The task is to find the pressure at which the density of CoMo2 (fluorite) reaches 9.196 g/cm³, within 0.030 g/cm³. We answer this with AM05 calculations in VASP. Only the settings 0, 4, 8 and 16 GPa can be used for runs.

The first run, at 4 GPa, gives 9.368 g/cm³. So far the result is too high, and pressure raises the density. The search therefore moves to 0 GPa, on the side that corrects this, and obtains 9.212 g/cm³. This meets the target: at 0 GPa the value is 9.212 g/cm³. The search took two runs.